The lattice thermal conductivity at 300 K of BaF2 (fluorite) is to be brought to 5.65 W/(m K), within 0.06 W/(m K), by adjusting the strain along [110] under uniaxial stress. All runs use PET-OMAD-S in UPET 0.3.1. Results can be obtained at -1.5, 0, +1.5 and +3 %. Intermediate or additional settings are not available.

The first run, at +1.5 %, gives 4.83 W/(m K). Since the value is too low and the direction is not yet known, 0 % is tried next. The result is 5.50 W/(m K). The last step went in the right direction but not far enough, so -1.5 % is tried next. It gives 5.66 W/(m K). This meets the target within the tolerance. The search concludes after three runs. Interpolation between the calculated points gives about -1.41 % for a value of exactly 5.65 W/(m K).